# Search over share of I replaced by Br for a target Debye temperature in NaI (rock salt)

At which share of I replaced by Br does the Debye temperature of NaI (rock salt) come to 217.50 K, within 3.00 K? This is determined by calculations with PBEsol in VASP. The search is confined to 0, 25, 50, 75 and 100 %, since runs are possible at these settings only.

Starting at 75 %, the result is 199.16 K. Since the value is too low and one run does not show the trend, the next run is at 50 %. Result: 183.06 K. Since the last step increased the deviation, the search switches to 100 %, which yields 217.76 K. This agrees with the target within tolerance, which ends the search.